**Finding a crystal with a given longitudinal speed of sound among crystals that contain germanium**

Take 12 crystals that contain germanium. We look for a longitudinal speed of sound of 4.062 km/s, with a tolerance of 0.200 km/s. We calculate one crystal after another with MACE-MPA-0 in MACE 0.3.16.

We start from what earlier calculations give us. That is the mean nearest-neighbour distance of every candidate, listed below.

| candidate | structure | mean nearest-neighbour distance (Å) |
|---|---|---|
| Zr2ZnNi2Ge | Amm2 | 2.60 |
| Ge2SnPb | P-4m2 | 2.69 |
| ZrTa2Si4Ge2 | C2 | 2.63 |
| Ni2SiGe | Pmc2_1 | 2.31 |
| Ge5Sn4Pb | R3m | 2.63 |
| Ga2In2GeO8 | C2/m | 1.90 |
| Hf2GeN4 | P2_1/m | 1.95 |
| Ge2Sn5Pb3 | R3m | 2.80 |
| PdPtGe2 | Pmc2_1 | 2.52 |
| GeC | wurtzite | 2.00 |
| Sc2GaAuGe2 | Pmm2 | 2.67 |
| SiGeO4 | I-4m2 | 1.81 |

Earlier results give us a hint for crystals that contain germanium. Those with a larger mean nearest-neighbour distance mostly have a lower longitudinal speed of sound. We let this guide the choice.

We start with SiGeO4. The result is 8.307 km/s. The value is above the target. Next comes a crystal with a larger mean nearest-neighbour distance: Ge2SnPb, at 2.69 Å. Its result is 2.950 km/s. Draw a straight line through the last two results. It puts the target at a mean nearest-neighbour distance of about 2.51 Å. Of the crystals left, PdPtGe2 comes nearest, at 2.52 Å. It gives 4.069 km/s. That is close enough to the target. This crystal is the one, and it took three runs to find.